At which biaxial strain in the (100) plane does the density of Ni3Cu3Sn2 (Amm2) reach 9.311 g/cm³, within 0.020 g/cm³? Calculations with MACE-MPA-0 in MACE answer this. Runs are possible only at -2.4, -1.2, 0, +1.2 and +2.4 %.

At 0 %, the first calculation gives 9.199 g/cm³. So far the value is too low. It is known that stretching a crystal usually lowers its density. This points to −1.2 % as the next setting. The result is 9.323 g/cm³. The result is close enough to the target. No further runs are needed. Interpolated between the runs, the setting for exactly 9.311 g/cm³ is about −1.08 %.